Setting the lattice parameter a of Ga2Se3 (R-3c) by varying the pressure

The lattice parameter a of Ga2Se3 (R-3c) depends on the pressure. Runs with PBEsol in VASP are used to find where it comes to 6.43 Å, within 0.01 Å. Runs can only be done at 0, 0.5, 1 and 2 GPa. Nothing in between is available.

We start at 0 GPa and obtain 6.48 Å. So far the result is too high. It is known that pressure usually shortens the lattice parameters. This points to 0.5 GPa as the next setting, and it gives 6.47 Å.

The linear estimate from the last two runs puts the target near 2.50 GPa. We run at 2 GPa, the closest setting, and obtain 6.43 Å. That is close enough to the target of 6.43 Å, so the search stops here after three runs.

All runs from this section appear below in the order of calculation.

```
pressure (GPa)  a (Å)
0                6.48
0.5              6.47
2                6.43
```